Searching crystals of space group C2 for a target maximum zone-centre phonon frequency without LO shift

The task is to find, among 11 crystals of space group C2, a crystal with a maximum zone-centre phonon frequency without LO shift of 1001.3 cm⁻¹, to within 30.0 cm⁻¹, calculating one candidate at a time with PBEsol in the unnamed code.

Here is the volume per atom for each candidate, taken from earlier calculations:

| candidate | volume per atom (Å³) |
|---|---|
| V2ZnO6 | 13.252 |
| AlPSe2S2 | 23.782 |
| Si5Ge7 | 21.512 |
| Ga3AsP2O12 | 13.249 |
| AlGaP2Se8 | 24.832 |
| TiTaSi2Ge2 | 14.837 |
| Al2Ag2SeS3 | 21.453 |
| HfZnSi2O7 | 11.496 |
| Si2GeSnO8 | 15.348 |
| Li2In2SeS3 | 23.198 |
| Ge3CO8 | 12.276 |

What guides the choice is a trend in earlier results for crystals of space group C2: where the volume per atom is larger, the maximum zone-centre phonon frequency without LO shift is mostly lower.

1. The first candidate is TiTaSi2Ge2, with a maximum zone-centre phonon frequency without LO shift of 376.4 cm⁻¹.
2. We're below the target, so we pick HfZnSi2O7, whose volume per atom of 11.496 Å³ is smaller. That gives 1119.1 cm⁻¹.
3. Following a straight line through the last two results lands at a volume per atom near 12.026 Å³. Ge3CO8, at 12.276 Å³, is the nearest remaining match, and it gives 1065.7 cm⁻¹.
4. The result is too high, so a crystal with a larger volume per atom comes next: V2ZnO6, with a volume per atom of 13.252 Å³. It gives 985.1 cm⁻¹.

That settles it: this crystal is the one we were looking for.